Which of these 11 crystals that contain potassium has a minimum direct gap of 3.7 eV, within 0.2 eV? We calculate the minimum direct gap for one candidate at a time, using WC in FLEUR. The crystal structures themselves come from an earlier relaxation with PBE, a separate method. We already have the mean atomic mass for all candidates, as listed here:

| candidate | structure | mean atomic mass (u) |
|---|---|---|
| KAs4IO6 | P6/mmm | 47 |
| KLaZrTiO6 | P2/m | 41 |
| K2NaCl3 | I4/mmm | 35 |
| K2LiSb | Cmcm | 52 |
| KLiAu2S2 | Amm2 | 84 |
| K2HCl | P4/mbm | 29 |
| K2TaNbO6 | Fm-3m | 45 |
| K4SnS4 | P-43m | 45 |
| KYF4 | R-3m | 34 |
| K2SnTe3 | Cmce | 97 |
| KBH4 | F-43m | 9 |

Earlier results for crystals that contain potassium show that those with a higher mean atomic mass mostly have a smaller minimum direct gap. We use this to guide our choice.

The first candidate is KLiAu2S2, which gives 2.0 eV. Too low. So we look for a lower mean atomic mass and choose K2LiSb, at 52 u. Its result is 0.9 eV. The result for K2LiSb moved away from the target, against the rule of thumb. So the mean atomic mass does not decide everything here, and we carry on with the search. We are below the target, which points to a lower mean atomic mass. The next candidate is K2HCl, with a mean atomic mass of 29 u, and it gives 3.8 eV. This crystal meets the target of 3.7 eV, so no more candidates need to be checked. In total the search took three runs.